**The strain along [0001] under uniaxial stress that gives Li8PbO6 (R-3) a chosen volume per atom**

At which strain along [0001] under uniaxial stress does the volume per atom of Li8PbO6 (R-3) come to 9.47 Å³, within 0.01 Å³? Calculations with WC in SIESTA 5.4.2 answer this. Only the settings -1.6, -0.8, 0, +0.8 and +1.6 % are available for this search.

Starting at +1.6 %, the calculation gives 9.60 Å³.

So far the result is too high, and stretching a crystal usually gives it more volume. The next run therefore uses +0.8 % and yields 9.56 Å³.

The last two runs, joined by a straight line, point to about -1.00 %. The search takes -0.8 %, the nearest available, and obtains 9.47 Å³.

This meets the target of 9.47 Å³ within the tolerance, so no further run follows.